The aim is to find the biaxial strain in the (0001) plane at which the density of Zn3Hg3Te5Se (P3m1) reaches 6.631 g/cm³, within 0.007 g/cm³. Calculations with r2SCAN in VASP 6.6.1 are used to answer this. Calculations are available only at 0, +0.5, +1 and +1.5 %, so the question can be answered only for these settings.

At 0 %, the initial calculation yields 6.769 g/cm³. Given that stretching a crystal usually lowers its density, and that the present value is too high, the setting +0.5 % follows. Its result is 6.724 g/cm³. From a straight line through the latest two points, the target is expected at about +1.53 %. The next run therefore uses +1.5 %, the closest available setting, and yields 6.634 g/cm³. Since the target of 6.631 g/cm³ is met within the tolerance, the search stops here.

All calculations made in the course of the search appear in the following table, in chronological order.

```
strain (%)  density (g/cm³)
0                     6.769
0.5                   6.724
1.5                   6.634
```